Which of 9 films that contain zinc has an electron affinity of 3.821 eV, within 0.060 eV? We calculated the electron affinity with PBEsol in the unnamed plane-wave code, one candidate at a time. Values of the band gap from earlier calculations are collected for all candidates in the following table.

| candidate | crystal structure | film | band gap (eV) |
|---|---|---|---|
| Zn4Se3S(11-20) | R3m | 7.9 Å | 2.0 |
| ZrZnN2(11-20) | P3m1 | 9.8 Å | 2.2 |
| Zn2CuAs2O8(001) | P-1 | 18.8 Å | 0.7 |
| Zn2CdSe2S(11-20) | P3m1 | 4.0 Å | 2.3 |
| ZnHgSe2(100) | Pna2_1 | 10.7 Å | 0.9 |
| TiZnO3(0001) | R-3 | 9.2 Å | 3.2 |
| MgZn4Se4S(11-20) | R3m | 6.0 Å | 2.2 |
| Zn3CdO4(11-20) | P3m1 | 6.6 Å | 1.1 |
| Zn2GaNO2(100) | Cmc2_1 | 9.6 Å | 1.5 |

Earlier results for films that contain zinc show that those with a larger band gap mostly have a smaller electron affinity. This trend was used to guide the choice among the candidates.

The calculation for MgZn4Se4S(11-20), taken first, gives 3.612 eV. Since the result is too low, Zn2GaNO2(100), whose band gap is smaller at 1.5 eV, was calculated next, giving 4.250 eV. A straight line through the two most recent results meets the target at a band gap near 2.0 eV. The nearest remaining candidate, Zn4Se3S(11-20) with 2.0 eV, gives 3.741 eV. With the target set at 3.821 eV, the search did not yield a matching crystal. The rule applied throughout, together with the results obtained, constrains the band gap of the wanted crystal to lie between 1.5 eV and 2.0 eV. None of the candidates not yet examined falls in this window, and the best approximation remains Zn4Se3S(11-20), with 3.741 eV.